Selection of a crystal by maximum zone-centre phonon frequency without LO shift from crystals of space group P3m1

We screen 12 crystals of space group P3m1 for a maximum zone-centre phonon frequency without LO shift of 224.79 cm⁻¹, within 7.00 cm⁻¹, calculating one candidate after another with r2SCAN in the unnamed code.

Earlier calculations provide the mean nearest-neighbour distances below for the candidates.

\begin{tabular}{lr}
\hline
candidate & mean nearest-neighbour distance (Å) \\
\hline
Al3CoCu & 2.411 \\
Ga3AlAs4 & 2.452 \\
Al3CoAg & 2.475 \\
Ag2RhIr & 2.696 \\
ZnCd2Se3 & 2.552 \\
InAgAsCl & 2.556 \\
ZnCd2S3 & 2.436 \\
ZnCd2Te3 & 2.743 \\
Zn2Hg2TeSe2S & 2.509 \\
ZrNbSi & 2.572 \\
Mg2ZnCdSe4 & 2.541 \\
MgCdTe2 & 2.812 \\
\hline
\end{tabular}

In crystals of space group P3m1, earlier results link a larger mean nearest-neighbour distance mostly to a lower maximum zone-centre phonon frequency without LO shift. This trend guides which candidate comes next. The search begins with Mg2ZnCdSe4, at 321.32 cm⁻¹. This is too high, so a crystal with a larger mean nearest-neighbour distance is next: Ag2RhIr, at 2.696 Å. It gives 220.87 cm⁻¹. This crystal satisfies the target within tolerance and is the one sought.